Here we search for the shear strain between [110] and [001] that brings the mean nearest-neighbour distance of NiRuGe2 (P4/mmm) to 2.561 Å within 0.004 Å, using PET-OMat-S in UPET. Our choice is restricted to 0, +1.8, +3.6 and +5.4 %, because these are the only settings at which a run can be done.

We begin with 0 %, which gives 2.587 Å. The first run used a setting at one end of the range, and its value came out too high. That leaves only settings on one side, so the next run uses +1.8 %, which gives 2.560 Å. That is within the tolerance, and the search ends here. To hit 2.561 Å exactly, interpolation between the runs suggests about +1.73 %.